**Ti (hcp): the strain along [1-100] under uniaxial stress required for a given volume per atom**

The strain along [1-100] under uniaxial stress at which the volume per atom of Ti (hcp) reaches 17.275 Å³, within 0.005 Å³, was determined by calculations with PBE in GPAW. Calculations are restricted to the settings -1.5, -1, -0.5 and 0 %, and no others can be run.

At 0 %, the first run gave 17.342 Å³. So far the value is too high. The next setting, -1 %, was picked on the side indicated by the fact that stretching a crystal usually gives it more volume, and it gave 17.273 Å³. This lies within the tolerance, and the search was stopped after two runs.